The thickness of a film with (11-20) faces at which AlBN2 (P3m1) reaches a given minimum direct gap

Using PBE in CP2K, we look for the thickness of a film with (11-20) faces that gives AlBN2 (P3m1) a minimum direct gap of 2.54 eV, within 0.04 eV. Only a discrete set of settings can be examined here, namely 4.3, 5.7, 7.1 and 8.6 Å.

A first calculation at 4.3 Å yields 2.01 eV. Because the opening run used a setting at the end of the range and fell short, every remaining candidate lies on a single side of it. We take 7.1 Å next and obtain 2.56 eV. This is close enough to the target, and no further run is needed.